We searched for the shear strain between [001] and [110] that brought the band gap of Ga3B2N5 (I-4m2) to 2.919 eV, within 0.004 eV, using PBEsol calculations performed with VASP 6.6.1. The grid of settings comprised 0, +1.5, +3 and +4.5 % only.

At 0 %, the initial calculation yielded 2.926 eV. A value that was too high came from the first run, which used an extreme setting. The remaining settings all lay on one side, so +3 % was taken next, with a result of 2.877 eV. With the target between the values obtained at 0 % and +3 %, a run at the intermediate setting +1.5 % was performed, yielding 2.917 eV. This lay close enough to the target of 2.919 eV, and the search stopped after three runs.